ZrNbCN (P4/mmm): finding the biaxial strain in the (001) plane that gives a chosen volume per atom

Which biaxial strain in the (001) plane puts the volume per atom of ZrNbCN (P4/mmm) at 11.820 Å³, within 0.010 Å³? Calculations with PET-OMat-S in UPET 0.3.1 settle it. Runs are only available at -0.5, 0, +0.5 and +1 %.

A first run at 0 % gives 11.914 Å³. Stretching a crystal usually gives it more volume. With the current value too high, that points to -0.5 %, and the run there gives 11.814 Å³. Close enough to 11.820 Å³, so that ends the search after two runs. An interpolation between the runs puts exactly 11.820 Å³ at about -0.470 %.